Finding the pressure that gives Ge3SnS4 (Pmmm) a chosen mean nearest-neighbour distance

For Ge3SnS4 (Pmmm), the mean nearest-neighbour distance is to reach 2.662 Å, within 0.001 Å. The pressure needed for this is found with LDA calculations in CP2K 2026.2. Values can be obtained at 0, 0.5, 1 and 1.5 GPa, but not in between.

The first run, at 1.5 GPa, gives 2.645 Å.

So far the value is too low. It is known that pressure usually brings the atoms closer together. The search therefore moves to 1 GPa, which gives 2.651 Å.

By a linear estimate from the last two runs, the target lies at about 0.08 GPa. The next run is at 0 GPa, the closest setting. It gives 2.662 Å.

This lies close enough to the target of 2.662 Å. The search stops after three runs.